Question for this entry: at which shear strain between [001] and [010] does the mean nearest-neighbour distance of SnSiO4 (Cmmm) come to 1.835 Å (within 0.001 Å)? I answer it with MACE-MPA-0 runs in MACE. I can only run the calculations at 0, +2.25, +4.5 and +6.75 %.

The first run, at 0 %, gives 1.853 Å. My starting point was already at the end of the range, and the result there was too high. That leaves only one direction to go, so the next run was +2.25 %, which gave 1.847 Å. Drawing a straight line through the last two points puts the target near +6.8 %. At +6.75 %, the nearest available, the result is 1.835 Å. Good enough: the result is within tolerance, and I made three runs in total.